Candidates among selenium-doped crystals that contain phosphorus with a prescribed maximum gap near the Fermi level

Among 10 selenium-doped crystals that contain phosphorus, one with a maximum gap near the Fermi level of 1.4 eV, within 0.1 eV, was searched for by calculating candidates one by one with PBE in VASP. The change in volume per atom of each candidate, known from earlier calculations, is listed in the following table.

```
candidate   crystal structure                                                               defect  change in volume (%)
InP               zinc blende                                           Se-doped, cell of 32 atoms                 2.075
Al6Sb2As3P                 Cm                                           Se-doped, cell of 36 atoms                 0.175
Al5GaP6                    Cm                                           Se-doped, cell of 36 atoms                 0.741
AlIn2AsP2                P3m1                                           Se-doped, cell of 24 atoms                 2.484
Ga4As3P                  Amm2                                           Se-doped, cell of 32 atoms                 2.324
Al4SbAsP2               P-42m                                           Se-doped, cell of 32 atoms                 0.695
B4P3N                   P-43m                                           Se-doped, cell of 32 atoms                 1.519
Al4AsP3                 P-4m2  Se-doped, +1.5% biaxial strain in the (001) plane, cell of 32 atoms                -0.200
AlGaInP3                 Imm2                                           Se-doped, cell of 30 atoms                 1.511
Mg2PBr                    R3m                                           Se-doped, cell of 28 atoms                 1.046
```

In earlier results for selenium-doped crystals that contain phosphorus, those with a larger change in volume per atom were mostly found to have a smaller maximum gap near the Fermi level, and the candidates were selected accordingly.

Starting with Se-doped AlGaInP3, we obtain a maximum gap near the Fermi level of 1.2 eV. With the value below the target, we turned to Se-doped Mg2PBr, whose change in volume per atom is smaller at 1.046 %, giving 0.6 eV. This step, to Se-doped Mg2PBr, went against the rule of thumb, indicating that the change in volume per atom alone does not decide. The search was continued. Being too low, the value calls for a smaller change in volume per atom. For Se-doped Al4AsP3, with -0.200 %, the result is 1.4 eV. Since its value matches the target of 1.4 eV within the tolerance, this crystal is the one that was looked for.